Searching films with (100) faces for a wanted ionisation energy

In this part we want to find which of 12 films with (100) faces has an ionisation energy of 6.714 eV, within 0.200 eV. The ionisation energy is calculated for one candidate at a time with r2SCAN in VASP. We did not relax the structures in this step. They had already been relaxed with LDA.

We start from the band gaps of the candidates, which were calculated before:

<table>
<tr><th>candidate</th><th>crystal structure</th><th>film</th><th>band gap (eV)</th></tr>
<tr><td>Al3As2P(100)</td><td>I-4m2</td><td>3.9 Å</td><td>2.302</td></tr>
<tr><td>ZrO2(100)</td><td>Pca2_1</td><td>10.4 Å</td><td>4.013</td></tr>
<tr><td>GaInSb2(100)</td><td>Pmn2_1</td><td>8.8 Å</td><td>1.209</td></tr>
<tr><td>TiSnO4(100)</td><td>I-4m2</td><td>7.6 Å</td><td>3.379</td></tr>
<tr><td>SnO2(100)</td><td>I4_1/amd</td><td>6.0 Å</td><td>1.770</td></tr>
<tr><td>CuAsS(100)</td><td>Pnma</td><td>11.2 Å</td><td>0.264</td></tr>
<tr><td>In3SbAsP(100)</td><td>Imm2</td><td>8.6 Å</td><td>1.016</td></tr>
<tr><td>SiGeO4(100)</td><td>P-42_1m</td><td>8.5 Å</td><td>3.831</td></tr>
<tr><td>YSc5N6(100)</td><td>C2/m</td><td>9.6 Å</td><td>0.586</td></tr>
<tr><td>NaAlSi(100)</td><td>P4/nmm</td><td>8.1 Å</td><td>0.196</td></tr>
<tr><td>Bi2Se3(100)</td><td>Pnma</td><td>17.5 Å</td><td>1.167</td></tr>
<tr><td>ZrHfO4(100)</td><td>Pmmn</td><td>7.1 Å</td><td>4.022</td></tr>
</table>

For films with (100) faces, a larger band gap usually goes along with a higher ionisation energy, based on earlier results. This helped us choose the next candidate.

First we calculated ZrO2(100): 7.654 eV.

Since this is too high, the next candidate should have a smaller band gap. We chose TiSnO4(100) (3.379 eV) and got 7.367 eV.

The linear estimate from the last two results is a band gap of about 1.936 eV. We chose SnO2(100), the nearest of those left at 1.770 eV, and got 6.739 eV.

This matches 6.714 eV within the tolerance, so the search is over.